This memo tracks a search: for BeCd3SeS3 (R3m), what shear strain between [1-100] and [11-20] brings the minimum direct gap to 1.453 eV within 0.005 eV? Each run uses PBEsol in GPAW. We can run the calculations at 0, +1.5, +3 and +4.5 % and at no other settings.

Starting point: 0 %, which gives 1.480 eV. Too high at the very first setting, which was already at the edge of the range. So the search can only continue on one side, and +3 % is the next stop. It returns 1.422 eV. A straight line through the last two runs reaches the target at about +1.4 %. The nearest available setting is +1.5 %, which gives 1.454 eV. The search ends here after three runs: +1.5 % gives 1.454 eV, within tolerance of the target of 1.453 eV.